The aim is to find, among 14 crystals of space group Pmn2_1 that contain oxygen, one with a maximum zone-centre phonon frequency without LO shift of 698.7 cm⁻¹ to within 10.0 cm⁻¹. I compute the maximum zone-centre phonon frequency without LO shift for one candidate at a time using MACE-MPA-0 in MACE 0.3.16.

Earlier calculations give the mean nearest-neighbour distance for each candidate, as summarised below.

| candidate | mean nearest-neighbour distance (Å) |
|---|---|
| CdTeO4 | 1.9152 |
| TiNbO4 | 2.0040 |
| TaNbO4 | 1.9920 |
| YHO2 | 1.4917 |
| Sc2TiPbO6 | 2.0458 |
| LaY2AlO6 | 1.9995 |
| Ba2CdHgO4 | 2.3737 |
| TiSiO4 | 1.8430 |
| HfNbO4 | 1.9668 |
| TiRuO4 | 1.9615 |
| MgCuO2 | 1.9674 |
| WSnO5 | 1.9163 |
| TaVO4 | 1.9257 |
| VWO5 | 1.8373 |

In earlier results for crystals of space group Pmn2_1 that contain oxygen, candidates with a larger mean nearest-neighbour distance mostly showed a lower maximum zone-centre phonon frequency without LO shift. I choose the next candidate accordingly. For the first candidate, TiSiO4, the calculation gives 863.6 cm⁻¹. Too high. A crystal with a larger mean nearest-neighbour distance comes next, namely CdTeO4 at 1.9152 Å, which gives 771.8 cm⁻¹. A linear estimate from the last two points gives a mean nearest-neighbour distance of about 1.9727 Å. I therefore calculate MgCuO2, with 1.9674 Å the closest remaining, and get 523.0 cm⁻¹. The result falls short of the target. I therefore choose WSnO5, whose mean nearest-neighbour distance is smaller at 1.9163 Å, and obtain 856.8 cm⁻¹. Since the value is too high, the next candidate should have a larger mean nearest-neighbour distance. I take TiRuO4 (1.9615 Å), which yields 696.2 cm⁻¹. This crystal matches the target of 698.7 cm⁻¹ within the tolerance, so it is the one I was looking for. The search took five runs.